At which biaxial strain in the (001) plane does the minimum optical phonon frequency of CaCdO2 (P4/mmm) come to 116.47 cm⁻¹, within 0.80 cm⁻¹? We answer this with calculations using PBE in SIESTA. We restrict the calculations to the settings 0, +1.2, +2.4 and +3.6 %, since the setup admits no others.

The first run, at 0 %, gives 132.31 cm⁻¹. The value from the first run is too high. That run used an extreme setting, so the search moves to the one side left open and tries +1.2 %. The result is 131.52 cm⁻¹. The last step goes the right way but not far enough, so we continue to +3.6 %. It gives 116.72 cm⁻¹. With this result inside the tolerance around the target of 116.47 cm⁻¹, the search concludes after three runs.